**Dependence of the volume per atom of TaNbP2 (P-6m2) on strain along [1-100] under uniaxial stress**

The aim is to find the strain along [1-100] under uniaxial stress at which TaNbP2 (P-6m2) has a volume per atom of 15.890 Å³ within 0.010 Å³, using PBE calculations in VASP. Runs are available only at -3, -2, -1 and 0 %.

We begin at 0 % and obtain 15.968 Å³.

The current value is too high, and stretching a crystal usually gives it more volume. This points to -2 % as the next setting. It gives 15.814 Å³.

A linear estimate from the last two runs puts the target near -1.0 %. The closest setting available is -1 %, and it yields 15.892 Å³.

The search is complete after three runs, since this value is within the tolerance.